Screening crystals that contain barium for one particular elastic constant C12

Among 11 crystals that contain barium, we look for an elastic constant C12 of 25.30 GPa, within 3.00 GPa. Calculations with LDA in SIESTA handle one candidate at a time.

The mean nearest-neighbour distance of every candidate is known from previous calculations. Here they are.

```
candidate                  mean nearest-neighbour distance (Å)
BaWO3 (cubic perovskite)                                2.1651
BaLi2S2 (P-3m1)                                         2.5534
Ba2TiSnO6 (Fm-3m)                                       2.1439
Ba4Sb2O (I4/mmm)                                        2.9520
Ba2CaMoO6 (Fm-3m)                                       2.1451
BaZrN2 (R-3m)                                           2.3877
BaNiAgP2 (I-4m2)                                        2.5808
BaPb2P2 (P-3m1)                                         2.8663
BaAg2S2 (P-3m1)                                         2.6865
Ba2TaPO6 (P4/mmm)                                       2.1354
BaSnO3 (cubic perovskite)                               2.2262
```

For crystals that contain barium, the mean nearest-neighbour distance and the elastic constant C12 tend to move in opposite directions. Earlier results show that a larger mean nearest-neighbour distance mostly means a lower elastic constant C12. The search follows that hint.

We start with BaSnO3. The calculation gives 85.04 GPa.

This is above the target. A candidate with a larger mean nearest-neighbour distance should help, and BaPb2P2 has one, at 2.8663 Å. Its result is 61.27 GPa.

That is too high, so the next candidate should have a larger mean nearest-neighbour distance. The choice is Ba4Sb2O, whose mean nearest-neighbour distance is 2.9520 Å. It gives 25.98 GPa.

The result falls within the tolerance. This is the crystal the search set out to find.